Determination of the share of Rh replaced by V required for a given lattice parameter a of Rh (fcc)

The question is at which share of Rh replaced by V the lattice parameter a of Rh (fcc) reaches 3.799 Å, within 0.001 Å. It is answered by calculations with vdW-DF3-opt2 in Quantum ESPRESSO 7.5. At settings other than 0, 3.7, 6.25 and 12.5 %, no runs could be done.

The calculation at 0 % serves as a starting point and gives 3.805 Å. At the outermost setting the first result exceeds the target. The remaining candidates all lie on one side of it, so 6.25 % follows, with the result 3.799 Å. The deviation from the target is now within the tolerance, and the search is concluded.